**Crystals that contain copper: a search by net spin moment per atom**

Task: among 10 crystals that contain copper, find one with a net spin moment per atom of 0.502 μB, within 0.040 μB. Each candidate is calculated in turn with TPSS in VASP 6.6.1. The structures come from an earlier relaxation with PBEsol.

We already have the density of states near the Fermi level of each candidate from earlier calculations. They are listed below.

| candidate | DOS within 0.2 eV of the Fermi level (states/eV per atom) |
|---|---|
| Fe2Ni2CuPt3 (Pmmm) | 0.8 |
| MgCu3O4 (P4/mmm) | 0.5 |
| Mg2Cu3O5 (I-4m2) | 0.7 |
| Mn2Cu3 (C2/m) | 0.7 |
| Co3Cu3Pt2 (P-4m2) | 1.0 |
| Al4CoCu2Ir (P4mm) | 0.2 |
| VCuSeO (Pmm2) | 0.5 |
| CoCu2 (CdI2 type) | 0.6 |
| VCuSeS (Pmm2) | 0.3 |
| Co2NiCu2 (Immm) | 0.8 |

Among crystals that contain copper, earlier results link density of states near the Fermi level and net spin moment per atom. A higher density of states near the Fermi level mostly means a larger net spin moment per atom. We pick candidates on that basis.

We begin with Mn2Cu3 and get 1.346 μB.

The value is too high. A lower density of states near the Fermi level should help, so we try Al4CoCu2Ir (0.2 states/eV per atom). It gives 0.083 μB.

That is too low. So a crystal with a higher density of states near the Fermi level is next: MgCu3O4, with 0.5 states/eV per atom. It gives 0.140 μB.

Too low. Next is CoCu2, whose density of states near the Fermi level is higher (0.6 states/eV per atom). The result is 0.487 μB.

This is the crystal we were looking for.